Using PET-OMAD-S in UPET 0.3.1, we calculate the linear thermal expansion coefficient at 300 K of 11 crystals of the WC type one by one until one reaches 28 ×10⁻⁶/K within 1 ×10⁻⁶/K.

Known bulk modulus of the candidates, from earlier calculations:

\begin{tabular}{lr}
\hline
candidate & bulk modulus (GPa) \\
\hline
HfS & 158 \\
WC & 369 \\
HfSe & 137 \\
TaN & 315 \\
YTe & 64 \\
VN & 310 \\
WP & 244 \\
LiPt & 129 \\
IrRu & 353 \\
LiMg & 24 \\
NbN & 295 \\
\hline
\end{tabular}

Among crystals of the WC type, a higher bulk modulus has mostly gone with a smaller linear thermal expansion coefficient at 300 K in earlier results, and the choice follows this. The first candidate is NbN, with a linear thermal expansion coefficient at 300 K of 5 ×10⁻⁶/K. The value falls short, so we choose a lower bulk modulus. LiMg, with 24 GPa, gives 27 ×10⁻⁶/K. That matches the target of 28 ×10⁻⁶/K, so this crystal is the one sought. The search ends after two runs.